At which biaxial strain in the (001) plane does the in-plane stress of Ti3Sn (Cu3Au type) come to -0.30 GPa, within 0.06 GPa? Calculations with WC in GPAW answer this. No values are stored for settings other than -1.6, -0.8, +0.8 and +1.6 %.

The first run, at +0.8 %, gives 0.24 GPa. The value so far is too high. Since more stretching needs more tensile stress, the next run uses -0.8 %, which gives -0.34 GPa. With the target of -0.30 GPa met within the tolerance, the search ends.